## Finding the pressure that gives NiSi2 (fluorite) the wanted Fermi velocity

Here the target is a Fermi velocity of 6.613 ×10⁵ m/s for NiSi2 (fluorite), within 0.030 ×10⁵ m/s, and the quantity we vary is the pressure. Calculations are done with PBE in GPAW. Keep in mind that calculations are available only at 0, 5, 10, 15 and 20 GPa, so the answer has to be one of these settings.

The calculation at 0 GPa comes out at 6.816 ×10⁵ m/s.

Result of the first run, at an extreme setting: too high. Settings on one side are therefore excluded, and 5 GPa is run next. It gives 6.623 ×10⁵ m/s. With 6.623 ×10⁵ m/s at 5 GPa, we are within the tolerance, so the search ends here.